Using LAK in VASP 6.6.1, we calculate the band gap of 9 crystals that contain zinc one by one until one reaches 2.4 eV within 0.1 eV. The crystal structures stem from an earlier PBE relaxation. We start from the mean atomic mass, which the table gives for each candidate.

```
candidate     structure  mean atomic mass (u)
ZnCd3Sn2Se5S       P3m1                    89
La2Ti3ZnO10       I-4m2                    40
Zn3Cd5Te8            Cm                   111
Mg2Zn3Se5           R3m                    64
Mg2Zn3S5            R3m                    41
Mg2Zn3Te5           R3m                    88
Mg2Zn5CdS8          R3m                    47
Mg6ZnO7            R-3m                    23
Mg2Zn3O5            R3m                    32
```

Earlier work on crystals that contain zinc shows the band gap mostly falling as the mean atomic mass rises, so candidates with a higher mean atomic mass are expected to have a smaller band gap.

1. The first candidate is ZnCd3Sn2Se5S, and its band gap comes out as 0.8 eV.
2. The value falls short, so we move to Mg2Zn3S5, with a lower mean atomic mass of 41 u. It returns 3.3 eV.
3. A linear estimate from the last two results suggests a mean atomic mass of about 58 u. Among those left, Mg2Zn3Se5 is closest with 64 u. Its result is 2.4 eV.

This crystal meets 2.4 eV, and the search concludes.